We want the number of layers that brings the band gap of MoSe2 (R3m) to 1.534 eV, allowing 0.040 eV either way. Calculations with PBE+D3(BJ) in VASP settle this. We can only run the calculation at 1, 2, 3 and 4 layers.

To begin with, we calculate at 3 layers and get 0.913 eV. That is too low, and one run does not tell us which way to go, so we try a second run at 2 layers. It gives 1.095 eV.

The last step went the right way but not far enough, so we go further, to 1 layer. That gives 1.556 eV. That is within the tolerance, so the search stops here.